**Strain along [001] under uniaxial stress and the transverse strain of In8NiAg3 (C2)**

We seek the strain along [001] under uniaxial stress that brings the transverse strain of In8NiAg3 (C2) to 0.21 %, within 0.04 %, using PBEsol calculations in VASP. Given: calculations can be carried out at -1, -0.5, +0.5 and +1 % and at no intermediate or further setting.

First run, at +1 %: −0.35 %. It is known that a crystal that is stretched in one direction usually shrinks across it. With the value too low, the search moves to −0.5 %, which gives 0.21 %. That meets the target of 0.21 % within the tolerance, so no further run is needed.